## Target density for RbIn2AgBr8 (P-1): search over pressure

Calculations with r2SCAN in VASP are used to determine the pressure at which the density of RbIn2AgBr8 (P-1) equals 5.28 g/cm³, within 0.03 g/cm³. Runs can be performed at 0, 1, 2 and 4 GPa, and at no other setting.

Starting at 0 GPa, the calculation returns 4.65 g/cm³. It is known that pressure raises the density. As the value was too low, the search moved to 1 GPa, and the result was 4.86 g/cm³. The last step went in the right direction but not far enough. The next run, further on at 2 GPa, gives 5.03 g/cm³. Linear estimation from the last two runs places the target near 3.5 GPa. The closest available setting, 4 GPa, gives 5.29 g/cm³. This meets the target within the tolerance. In total, four runs were needed.